We searched 8 crystals of space group Cmmm for a Fermi velocity of 6.60 ×10⁵ m/s (tolerance 0.07 ×10⁵ m/s), calculating one candidate after another with RPBE in SIESTA. Relaxation of the structures had been done with PBEsol ahead of these runs.

The mean atomic mass is already known for each candidate:

```
candidate  mean atomic mass (u)
TaNb                        137
TaMn                        118
ZrNb3                        92
HfTa                        180
TaW                         182
TiTa                        114
FeCo                         57
TiNbGe2                      72
```

For crystals of space group Cmmm, earlier results show that a higher mean atomic mass mostly goes with a higher Fermi velocity. The choice of candidate follows this. We began with TiTa, which gives 3.66 ×10⁵ m/s. Since the value falls short, we chose TaW, with a higher mean atomic mass of 182 u, and obtained 6.56 ×10⁵ m/s. This meets the target of 6.60 ×10⁵ m/s, so it is the crystal in question.